To find the share of Er replaced by Y that brings the density of ErNiSb (half-Heusler) to 7.30 g/cm³ within 0.10 g/cm³, a series of PBEsol calculations was run in VASP. Calculations are, however, available only at 0, 50, 75 and 100 %, so the answer must be drawn from these settings alone.

The calculation at 75 % returns 7.79 g/cm³. The value exceeds the target. Since one run alone does not reveal the direction of change, a further calculation is performed at 0 %, yielding 9.43 g/cm³.

A straight line through the last two runs reaches the target at about 97 %. The nearest available setting is 100 %, which gives 7.25 g/cm³. This falls within the tolerance, and the search concludes after three runs.

The runs described above are listed in the table below, in the order in which they were carried out.

| share replaced (%) | density (g/cm³) |
|---|---|
| 75 | 7.79 |
| 0 | 9.43 |
| 100 | 7.25 |